Which of 9 crystals that contain silicon has an elastic constant C12 of 182 GPa, within 6 GPa? The elastic constant C12 is calculated with PET-OMat-S+D3(BJ) in UPET 0.3.1, one candidate at a time.

For each candidate, previous calculations provide the formation energy, as shown below.

| candidate | structure | formation energy (eV/atom) |
|---|---|---|
| Si3Ge3N8 | R3 | −0.6711 |
| SiSeS | P3m1 | −0.5050 |
| SiGeP2 | P3m1 | −0.0368 |
| Zr2Pt2SiGe | R3m | −1.0083 |
| Cu2SiPbSe4 | I-4 | −0.1950 |
| SiGeSn2 | R3m | 0.0949 |
| TiSi5N8 | I-4 | −1.1778 |
| HfSiC2 | P-4m2 | −0.0263 |
| VCoSi | half-Heusler | −0.5579 |

Within crystals that contain silicon, earlier data show that crystals with a higher formation energy mostly have a lower elastic constant C12. This is used to direct the search.

The search begins with SiSeS. Its elastic constant C12 is calculated as 42 GPa. As the value is below the target, TiSi5N8 is tried next, having a lower formation energy (−1.1778 eV/atom). It yields 222 GPa. A linear estimate places the target at a formation energy of about −1.0283 eV/atom. Among the remaining candidates, Zr2Pt2SiGe is nearest with −1.0083 eV/atom, and its result is 121 GPa. Status: no match. Wanted formation energy: between −1.1778 eV/atom and −1.0083 eV/atom, as inferred from the results so far and the search rule. Untried candidates in that range: none. Closest result: TiSi5N8, 222 GPa.